Which of 12 crystals of space group C2/c that contain oxygen has a band gap of 4.34 eV, to within 0.20 eV? To answer this, candidates are calculated one after another with r2SCAN in VASP 6.6.1.

For each candidate, the formation energy is available from earlier calculations. The values are as follows.

| candidate | formation energy (eV/atom) |
|---|---|
| Sc2Ge2O7 | -2.79 |
| MgSiO3 | -3.11 |
| Mn2CrO4 | -2.23 |
| InCuW2O8 | -2.01 |
| Li2PbO2 | -1.61 |
| Zr2HfO | -1.54 |
| TiGe2O6 | -2.30 |
| LiNbO3 | -2.80 |
| Y2Ge2O7 | -2.88 |
| CaPb2O5 | -1.51 |
| Ag2PbO2 | -0.67 |
| Ge2SnO6 | -1.79 |

Among crystals of space group C2/c that contain oxygen, a higher formation energy has in earlier results mostly gone with a smaller band gap, and the selection is guided accordingly.

For Zr2HfO, the first candidate, the band gap comes out as 0.00 eV.

As the result falls short of the target, the next candidate should have a lower formation energy. MgSiO3, at -3.11 eV/atom, is chosen and yields 5.48 eV.

Drawing a straight line through the two most recent results, one expects the target at a formation energy of roughly -2.78 eV/atom. Among those left, Sc2Ge2O7 (-2.79 eV/atom) is nearest, and its result is 5.05 eV.

The last two results, joined by a straight line, point to a formation energy of about -2.26 eV/atom. Calculation for the nearest remaining candidate, Mn2CrO4 with -2.23 eV/atom, returns 0.76 eV.

This is too low, so a crystal with a lower formation energy is taken next. The choice is TiGe2O6, with a formation energy of -2.30 eV/atom, and it gives 3.76 eV.

On the basis of the results so far and the rule that guided the search, the wanted crystal should have a formation energy between -2.79 eV/atom and -2.30 eV/atom. None of the remaining untried candidates lies in that range, so the search ends here without a match. The closest result was that of TiGe2O6, with 3.76 eV.